To find at which biaxial strain in the (100) plane the volume per atom of SiGeSn2O8 (I-4) comes to 10.558 Å³, within 0.010 Å³, we ran calculations with PET-OMat-S in UPET. Only the settings -0.75, 0, +0.75 and +1.5 % can be used for the calculations.

The first run, at -0.75 %, gives 10.393 Å³.

The value so far is too low. Since stretching a crystal usually gives it more volume, the next run moves to +0.75 %, which gives 10.551 Å³. This meets the tolerance, and no further runs are needed.